Which strain along [010] under uniaxial stress gives NbAlCo (Amm2) a transverse strain of −0.22 %, to within 0.02 %? Calculations with PET-OMat-S in UPET 0.3.1 are used to find out. Consider only -1, -0.5, +0.5 and +1 %, since runs at any other setting are not possible here.

The first run, at −0.5 %, gives 0.12 %. The current result is too high. It is known that a crystal that is stretched in one direction usually shrinks across it. The search therefore moves to +1 %, which gives −0.21 %. The value is accepted. In total, two runs were made.